At what biaxial strain in the (001) plane does the volume per atom of GaIn2AsP2 (Imm2) reach 24.67 Å³, within 0.03 Å³? We answer this with PET-MAD-S 1.6+D3(BJ) calculations in UPET. We can carry out calculations at -0.75, 0, +0.75 and +1.5 %, and at no other settings.

The run at 0 % comes out at 24.35 Å³. Because stretching a crystal usually gives it more volume, a result that is too low calls for a move towards +1.5 %. That run gives 24.68 Å³. That falls within the tolerance, which ends the search after two runs. For exactly 24.67 Å³, interpolation between the runs suggests about +1.455 %.